This record follows a search for the biaxial strain in the (0001) plane that brings the strain normal to the plane of CaCN2 (R-3m) to -0.391 %, within 0.050 %. All runs used PBEsol in VASP. Calculations are available only at the following settings: -1, -0.5, +0.5 and +1 %.

The search begins with a run at +0.5 %. The result is -0.272 %.
The value so far is too high. Since a crystal that is stretched in a plane usually gets thinner across it, the next run moves to +1 %, which gives -0.539 %.
The target of -0.391 % lies between the results for +0.5 % and +1 %, two neighbouring settings, and neither comes close enough. The best available is +0.5 % at -0.272 %. Interpolating linearly between them puts the target at roughly +0.72 %.